Our question: which of 13 crystals of three elements has a bulk modulus of 58.4 GPa, within 8.0 GPa? We calculate the bulk modulus for one candidate at a time, with PBE in VASP. We already know the volume per atom of every candidate from earlier calculations. Here they are.

\begin{tabular}{lrr}
\hline
candidate & structure & volume per atom (Å³) \\
\hline
MnFe2Si & Heusler & 10.9 \\
NiPtW2 & Pmmm & 14.6 \\
ZrTi2N3 & Immm & 10.5 \\
W2MoSi6 & C222 & 13.6 \\
AlGa2P3 & I-4m2 & 20.9 \\
TiCu2Ag & Heusler & 14.5 \\
Al2InAs3 & Cmc2\_1 & 25.3 \\
AlGa2P3 & P3m1 & 20.9 \\
AgHF2 & R-3m & 14.9 \\
Al2NiRh & P4/mmm & 12.9 \\
Sr3CdF8 & Pm-3m & 16.0 \\
MgZn3O4 & P-43m & 12.3 \\
Ca3PbF8 & Pm-3m & 15.0 \\
\hline
\end{tabular}

Among crystals of three elements, a larger volume per atom mostly goes with a lower bulk modulus. This guides our choice.

The first candidate is MgZn3O4. Its bulk modulus comes out at 125.8 GPa. Too high, so the next pick has a larger volume per atom. That is Sr3CdF8, at 16.0 Å³, and it comes out at 71.5 GPa. Above the target, so the next candidate should have a larger volume per atom. AlGa2P3 (I-4m2), at 20.9 Å³, gives 78.5 GPa. With AlGa2P3 (I-4m2), we got further from the target, not closer. The rule of thumb failed here. Other factors matter besides the volume per atom. The search continues. Since the value exceeds the target, the next candidate should have a larger volume per atom. This is Al2InAs3, at 25.3 Å³, which yields 60.8 GPa. This crystal is the one we were looking for.